Choice of biaxial strain in the (001) plane for a target volume per atom of YGa5Co (P4/mmm)

The aim is to find the biaxial strain in the (001) plane at which the volume per atom of YGa5Co (P4/mmm) reaches 17.0 Å³, within 0.1 Å³. Calculations with PET-OMAD-S in UPET 0.3.1 are used. The available settings are limited to 0, +1.5, +3 and +4.5 %.

Starting at 0 %, the result is 16.6 Å³. Because stretching a crystal usually gives it more volume, a value that is too low points to the next setting, +3 %. It gives 17.3 Å³.

A straight line through the two latest results meets the target near +1.7 %, so +1.5 % is run next. It gives 17.0 Å³. This lies within the tolerance, and the search is complete.